In this example we want to find the pressure at which the lattice parameter c of Ta2O5 (I4/mmm) comes to 9.15 Å, within 0.02 Å. We answer this with calculations using PBE in CP2K 2026.2. Only 0, 2.5, 5 and 7.5 GPa are available as settings for the runs, and any answer must be chosen from among them.

To get started, we calculate at 0 GPa and obtain 9.53 Å.

Because the current value is too high, we need to push it the other way. Here a basic physical fact helps: pressure usually shortens the lattice parameters. Following it, we choose 2.5 GPa and obtain 9.41 Å.

A linear estimate from the last two runs points to roughly 7.9 GPa. The nearest setting we can use is 7.5 GPa, which gives 9.16 Å.

This is close enough to 9.15 Å to count as a match, so no further runs are needed. In total we made three runs.

All the runs from this walk-through are gathered in the next table, listed from first to last.

\begin{tabular}{lr}
\hline
pressure (GPa) & c (Å) \\
\hline
0 & 9.53 \\
2.5 & 9.41 \\
7.5 & 9.16 \\
\hline
\end{tabular}